# A wanted minimum direct gap among crystals of three elements

A minimum direct gap of 3.613 eV is wanted, within 0.200 eV. The candidates are 15 crystals of three elements. Each is calculated in turn, with PBEsol in ABINIT. Earlier calculations give the following values of formation energy for the candidates.

```
candidate         structure  formation energy (eV/atom)
Li3PO4               Pmn2_1                      -2.470
BC2N                   Pmm2                      -0.257
ZrGeO4               P4/nbm                      -2.616
Al3InO6                  Cm                      -2.467
LaGaO3     cubic perovskite                      -2.725
Zn2BeS3                 R3m                      -0.885
AlIn5N6                  Cm                      -0.231
InBN2                   R3m                       0.034
TiGeO4                 Pnc2                      -2.416
Li2HgI4                 I-4                      -1.002
Mg3ZnS4               P-6m2                      -1.209
AlInO3                 R-3c                      -2.289
AlAsO4               P3_221                      -2.012
TiZnO3                  R3c                      -2.452
CaSO4                  Cmcm                      -2.321
```

The choice is guided by earlier results for crystals of three elements. In these, a higher formation energy mostly went with a smaller minimum direct gap.

First, Mg3ZnS4 is calculated. The result is 1.626 eV. This is too low. So a crystal with a lower formation energy is taken next: AlInO3, with -2.289 eV/atom. It gives 2.139 eV. The result is too low. A lower formation energy is therefore sought. LaGaO3 is chosen (-2.725 eV/atom), and it gives 3.585 eV. This is the crystal that was looked for, and the search ends.